## Looking through silver-doped crystals that contain molybdenum for a target change in volume per atom

Which of 9 silver-doped crystals that contain molybdenum has a change in volume per atom of 1.0 %, within 0.1 %? We calculate the change in volume per atom with r2SCAN in the unnamed code, one candidate at a time. The distance to the site's neighbours of each candidate is known from earlier calculations and is listed below.

\begin{tabular}{lrrr}
\hline
candidate & crystal structure & defect & mean distance to neighbours (Å) \\
\hline
Mo & bcc & Ag-doped, cell of 32 atoms & 2.7969 \\
ZrWMo2Si4 & Pmm2 & Ag-doped, cell of 32 atoms & 2.5827 \\
MoP2 & Cmc2\_1 & Ag-doped, cell of 36 atoms & 2.6086 \\
MgMoO4 & C2/m & Ag-doped, cell of 24 atoms & 2.2351 \\
ZnMoO4 & P2/c & Ag-doped, cell of 24 atoms & 2.2181 \\
Ir3Mo & P6\_3/mmc & Ag-doped, cell of 24 atoms & 2.7674 \\
PtIrMo6 & Pm-3 & Ag-doped, cell of 32 atoms & 2.7961 \\
PtMo3 & Pm-3n & Ag-doped, cell of 32 atoms & 2.7988 \\
Al3Ru4Mo & I4/mmm & Ag-doped, cell of 32 atoms & 2.6950 \\
\hline
\end{tabular}

Earlier results for silver-doped crystals that contain molybdenum show that those with a larger distance to the site's neighbours mostly have a smaller change in volume per atom. We use this to guide the choice of the next candidate.

1. For Ag-doped MgMoO4, the first candidate, the calculated change in volume per atom is 3.8 %.
2. Too high. The next choice is Ag-doped Al3Ru4Mo, with a larger distance to the site's neighbours of 2.6950 Å, and it yields 1.0 %.

Since this is close enough to 1.0 %, we have found the crystal and stop here after two runs.